## Screening of crystals that contain niobium for a target value of volume per atom

This search concerns 9 crystals that contain niobium, of which one with a volume per atom within 0.3 Å³ of 13.1 Å³ is to be found. Each candidate is evaluated separately in the unnamed plane-wave code with r2SCAN.

The mean atomic mass is known for all candidates, as shown in the table.

| candidate | mean atomic mass (u) |
|---|---|
| NbMoSi (Fmmm) | 72.31 |
| Nb2Al3Ni (P6_3/mmc) | 54.24 |
| NbMnAlCo (F-43m) | 58.44 |
| NbMoN2 (Pmm2) | 54.22 |
| NbH2 (fluorite) | 31.64 |
| Ta5Nb3C8 (R-3m) | 79.97 |
| TaNb6 (I4/mmm) | 105.48 |
| NbVC (I-4m2) | 51.95 |
| NbTeS (F-43m) | 84.19 |

Among crystals that contain niobium, a higher mean atomic mass has mostly been found together with a larger volume per atom in earlier results, and the search is guided accordingly.

1. The search begins with NbMoN2, giving 10.5 Å³.
2. Being below the target, the result points to a higher mean atomic mass. For NbMoSi (mean atomic mass 72.31 u), the calculation gave 15.3 Å³.
3. Joining the last two results by a straight line, the target corresponds to a mean atomic mass of approximately 64.02 u. The calculation for NbMnAlCo, the nearest remaining candidate at 58.44 u, gave 12.9 Å³.

This is within the tolerance of the target, so this crystal is the one sought, and the search was ended after three runs.